# GaAs (zinc blende): setting uniaxial stress by strain along [110] under uniaxial stress

GaAs (zinc blende): the strain along [110] under uniaxial stress that gives a uniaxial stress of 0.908 GPa within 0.200 GPa is sought. Each run uses GFN1-xTB in tblite 0.8.0. The grid of settings is fixed at -2.4, -1.2, +1.2 and +2.4 %, so every run has to use one of these.

The first calculation, at +2.4 %, returns 1.723 GPa. Current result: too high. Because more stretching needs more tensile stress, −1.2 % is the setting to try next. The run gives −0.950 GPa.

Drawing a line through the last two results gives about +1.3 %. At +1.2 % the result is 0.894 GPa. This is within tolerance of the target, so the search ends.